Here the question was which of 12 crystals of the Cu3Au type that contain platinum reaches a lattice parameter a of 4.11 Å, to within 0.01 Å. The candidates were done one after another with CHGNet 0.3.0 in the chgnet package.

The mean atomic mass of every candidate was known beforehand. Here it is:

\begin{tabular}{lr}
\hline
candidate & mean atomic mass (u) \\
\hline
FePt3 & 160 \\
Ag3Pt & 130 \\
Fe3Pt & 91 \\
Au3Pt & 196 \\
VPt3 & 159 \\
AuPt3 & 196 \\
NiPt3 & 161 \\
ScPt3 & 158 \\
InPt3 & 175 \\
MnPt3 & 160 \\
AlPt3 & 153 \\
Ni3Pt & 93 \\
\hline
\end{tabular}

For crystals of the Cu3Au type that contain platinum, earlier results suggest a trend: the mean atomic mass and the lattice parameter a tend to rise together, so those with a higher mean atomic mass mostly have a larger lattice parameter a. This guides which one to pick. The search begins with InPt3. Its lattice parameter a is 4.05 Å. The value is too low. Going to a higher mean atomic mass leads to Au3Pt at 196 u, which gives 4.12 Å. This crystal is the answer, since its result is within the tolerance of the target.